To find which of 11 crystals of four elements reached a mean nearest-neighbour distance of 2.19 Å, within 0.04 Å, candidates were calculated singly with PET-OMat-S+D3(BJ) in UPET. The mean atomic mass was already known for every candidate, as the table below lists.

| candidate | structure | mean atomic mass (u) |
|---|---|---|
| YScGaN3 | P3m1 | 41 |
| HfSiCO6 | P1 | 35 |
| BaSrFeH6 | F-43m | 32 |
| BiSbSeS2 | R3m | 95 |
| TaNbMo2O11 | R3m | 43 |
| AlIn3As2P2 | Amm2 | 73 |
| Al3In2AsP4 | R3m | 51 |
| Ag2BiSbS4 | C2/m | 84 |
| ZrHf2Se2S4 | Cm | 82 |
| W2Mo2Te3Se5 | P3m1 | 111 |
| Zr2HfSnS8 | Cm | 61 |

For crystals of four elements, earlier results suggested that a higher mean atomic mass usually meant a larger mean nearest-neighbour distance, so the search followed that lead.

First came Zr2HfSnS8, and its mean nearest-neighbour distance turned out to be 2.54 Å.

Since the value was above the target, YScGaN3 was tried next, with a lower mean atomic mass of 41 u. The result was 2.24 Å.

Fitting a straight line to the two latest results gave a mean atomic mass of about 38 u. The nearest remaining candidate, HfSiCO6 with 35 u, yielded 1.53 Å.

That was where the search stopped. Both the earlier results and the guiding rule pointed to a mean atomic mass between 35 u and 41 u, but none of the remaining candidates sat in that window. YScGaN3 had come closest, at 2.24 Å.